# Selecting one of the crystals of space group P-62m by its density

The question here is which of 13 crystals of space group P-62m has a density of 9.87 g/cm³, to within 0.20 g/cm³. I calculated the density of the candidates one after another with PET-OMat-S, using UPET.

The mean atomic mass of each candidate is already known and is listed in the table below.

```
candidate,mean atomic mass (u)
Ba2NaLiSb2,91.4
Sc3Al3Ga2Ir,60.8
YGaPt,117.9
TiGaNi,58.8
Ga6Si2B,53.9
ZrTiSi,55.7
Ba2NaLiP2,61.1
La2Zn6Ge3,80.7
Ti3Co3SiGe2,54.9
Mg10ZnPb,43.0
Mg2Zn,38.0
Li6CoSb2,38.2
MgCuP,39.6
```

Among crystals of space group P-62m, a higher mean atomic mass has in earlier calculations mostly gone together with a higher density, and I relied on this to choose the next candidate. My first calculation was for Ba2NaLiSb2, giving 4.41 g/cm³. This is too low, so I turned to a crystal with a higher mean atomic mass: YGaPt, whose mean atomic mass is 117.9 u. It gave 9.85 g/cm³. I find that YGaPt satisfies the target with 9.85 g/cm³, reached after two runs in total.